We ask at which pressure the density of CF4 (C2/c) reaches 2.433 g/cm³, within 0.020 g/cm³. We answer this with r2SCAN+D3(BJ) calculations in the unnamed code. Calculations are available only at 0, 0.5, 1 and 1.5 GPa.

The first run, at 0 GPa, gives 2.312 g/cm³.

The current result is too low. It is known that pressure raises the density. This points to 0.5 GPa, which yields 2.445 g/cm³.

This agrees with the target within the tolerance, and the search ends.

By interpolation, the setting for exactly 2.433 g/cm³ is about 0.455 GPa.